At which pressure does the mean nearest-neighbour distance of NbAlRu2 (Heusler) attain 2.623 Å, within a tolerance of 0.002 Å? This question is addressed by PBEsol calculations in GPAW. The available runs are restricted to settings of 0, 3, 6, 9 and 12 GPa.

The search starts at 0 GPa and returns 2.652 Å. The current value is too high. As pressure usually brings the atoms closer together, the appropriate next setting is 3 GPa, for which the calculation returned 2.642 Å. From a linear estimate through the last two points, the target is expected near 8.7 GPa. We therefore run at 9 GPa, the closest available setting, and obtain 2.623 Å. The result agrees with the target of 2.623 Å within the tolerance, which concludes the search.